I look for the biaxial strain in the (100) plane that gives FeNi3B2 (Fmm2) a volume per atom of 8.97 Å³, within 0.01 Å³. Method: PBE, run in VASP. I can only run the calculation at -0.75, 0, +0.75 and +1.5 %.

Starting point 0 %. Result: 8.86 Å³. The value so far is too low. Since stretching a crystal usually gives it more volume, I moved to +1.5 %, which gave 9.00 Å³. Bracketed by 0 % and +1.5 %. I try +0.75 %, which lies between, and get 8.93 Å³. The search ends without a match. +0.75 % and +1.5 % are neighbouring settings whose results bracket 8.97 Å³, yet both miss the tolerance. I keep +1.5 % as the closest, at 9.00 Å³. Interpolating linearly, 8.97 Å³ would be reached at about +1.18 %.